For NaIO4 (I4_1/a), the question is which biaxial strain in the (001) plane gives an in-plane stress of -0.865 GPa, with a tolerance of 0.100 GPa. The runs use PBE in VASP. Calculations are available only at -3, -1.5, +1.5 and +3 %.

At -3 %, the first calculation gives -1.787 GPa.

So far the value is too low. It is known that more stretching needs more tensile stress, and this points to -1.5 % as the next setting. The calculation there gives -0.800 GPa.

The target is reached within the tolerance, and the search finishes here.

By interpolation between the runs, the setting for exactly -0.865 GPa is about -1.60 %.